Target: an effective hole mass of 2.02 mₑ, within 0.02 mₑ. Candidates: 11 crystals of space group Pm. Each is calculated in turn with GLLB-SC in GPAW. Geometries were not relaxed here. They were taken from a relaxation with r2SCAN. From earlier calculations, the candidates have the following values of band gap.

```
candidate        band gap (eV)
Zn4Cd4Te5Se3             1.196
ZnCd2HgS4                1.782
AlInB2N4                 2.086
Ga7BN8                   3.591
Si11Ge5                  0.813
Cd4TeSeS2                1.117
Mg2Zn2Cd4Te5Se3          1.502
Mg3ZnCd4Te5Se3           1.894
HfTi2SiO8                3.759
ZnCd3S4                  2.512
Zn4TeSeS2                1.804
```

In earlier data on crystals of space group Pm, candidates whose band gap is larger mostly also have an effective hole mass that is larger. The next pick relies on this.

1. Starting with Zn4TeSeS2 gives an effective hole mass of 0.38 mₑ.
2. Too low, so the search moves to a larger band gap. HfTi2SiO8 has 3.759 eV and gives 2.02 mₑ.

That matches 2.02 mₑ. Search done after two runs.